The question here is which of 11 tellurium-doped crystals has a gap between filled and empty levels of 0.88 eV, within 0.06 eV. The gap between filled and empty levels is calculated with r2SCAN+D3(BJ) in the unnamed plane-wave code, for one candidate at a time. For each of the candidates, the distance to the site's neighbours has been determined in previous calculations. The values are as follows.

| candidate | crystal structure | defect | mean distance to neighbours (Å) |
|---|---|---|---|
| GaAs | zinc blende | Te-doped, cell of 54 atoms | 2.76 |
| BiI | P-1 | Te-doped, cell of 32 atoms | 2.98 |
| InSbS | C2/m | Te-doped, cell of 36 atoms | 2.86 |
| ZnS | R3m | Te-doped, cell of 30 atoms | 2.56 |
| In2S3 | R-3c | Te-doped, cell of 40 atoms | 2.68 |
| WMoSe2S2 | Cm | Te-doped, cell of 36 atoms | 2.69 |
| HfSnSe2S2 | P3m1 | Te-doped, cell of 24 atoms | 2.85 |
| WSeS | C2/m | Te-doped, cell of 24 atoms | 2.71 |
| SiS2 | CdI2 type | Te-doped, cell of 72 atoms | 2.60 |
| HfSe2 | – | Te-doped, sheet, cell of 48 atoms | 2.89 |
| Zn5HgSeS5 | P3m1 | Te-doped, cell of 48 atoms | 2.55 |

Earlier results for tellurium-doped crystals show that those with a larger distance to the site's neighbours mostly have a smaller gap between filled and empty levels. This guides the choice among the candidates.

For the first candidate, Te-doped InSbS, the gap between filled and empty levels is found to be 1.25 eV. Being too high, this points towards a larger distance to the site's neighbours. The candidate Te-doped HfSe2, with a distance to the site's neighbours of 2.89 Å, gives 0.91 eV. The value lies within the tolerance, so this is the crystal the search was meant to find.